This search goes through 11 crystals that contain silicon to find one with an electronic permittivity of 7.34, within 0.20. The electronic permittivity is calculated for one candidate at a time, using PBEsol in VASP. From previous calculations, we already know the minimum direct gap of every candidate. They are listed below.

```
candidate	minimum direct gap (eV)
Zr2SiSnO8 (Pmmm)	1.6
ZrSi3O8 (Fmm2)	5.0
Si2GeSnO8 (C2)	3.4
ZrSi3C4 (Amm2)	1.5
KAlSiO4 (P6_3)	4.6
SiSnC2 (R3m)	2.1
Si5GeC6 (P3m1)	3.0
SnSiO4 (I4_1/a)	2.1
Na2SiO3 (Cmc2_1)	4.2
La2CdSiO6 (R-3)	4.1
ZrHfTiSiO8 (I-4)	3.4
```

The choice is guided by a trend seen in earlier results for crystals that contain silicon: the ones with a larger minimum direct gap mostly have a lower electronic permittivity.

1. Our first calculation is for La2CdSiO6. The result is 4.89.
2. That is too low, so we pick a crystal with a smaller minimum direct gap next: Si5GeC6, whose minimum direct gap is 3.0 eV. It gives 7.31.

This crystal meets the target of 7.34 within the tolerance, and the search ends.